Among 11 crystals with the rock-salt structure, a minimum direct gap of 4.4 eV, within 0.1 eV, is sought. Each candidate is calculated in turn with LDA (VWN) in FLEUR MaX-R8.1. The crystal structures had been relaxed with PBE before these calculations.

For all candidates the mean atomic mass is known and listed below.

```
candidate  mean atomic mass (u)
MgO                          20
BaS                          85
BaSe                        108
NaBr                         51
PbTe                        167
RbF                          52
ZnO                          41
BaTe                        132
BaO                          77
MgS                          28
PbSe                        143
```

For crystals with the rock-salt structure, earlier results link a higher mean atomic mass to a smaller minimum direct gap in most cases. The choice follows this rule.

The search starts with NaBr, which gives 3.7 eV.

The result lies below the target, so MgS is tried next, as its mean atomic mass is lower (28 u). It gives 3.4 eV.

The result for MgS moved away from the target, against the rule of thumb, so mean atomic mass is not all that counts. As the result is below the target, the next candidate should have a lower mean atomic mass. MgO, at 20 u, comes out at 4.4 eV.

The result is within the tolerance. This crystal is the one sought, found after three runs.